At what strain along [11-20] under uniaxial stress does the transverse strain of SiC (P3m1) come to −0.33 %, within 0.05 %? To find out, we ran PET-OMAD-S calculations in UPET 0.3.1 at several settings. The calculations can only be carried out at -3, -1.5, +1.5 and +3 %, so the answer has to come from among these settings.

A first run at −1.5 % comes out at 0.24 %. Our current value is too high. Physics points the way here: a crystal that is stretched in one direction usually shrinks across it. Following that, we moved to +1.5 % and obtained −0.24 %. That moved in the right direction without reaching the target, so we continue to +3 % and get −0.47 %. Between the neighbouring settings +1.5 % and +3 % the result passes the target of −0.33 %, yet neither of them lands within the tolerance. The closest we can get is +1.5 %, which gives −0.24 %. A linear estimate between the two places the target at about +2.1 %.

Below, each run mentioned in the text appears once, in the same order as it was made.

```
strain (%)	transverse strain (%)
-1.5	0.24
1.5	-0.24
3	-0.47
```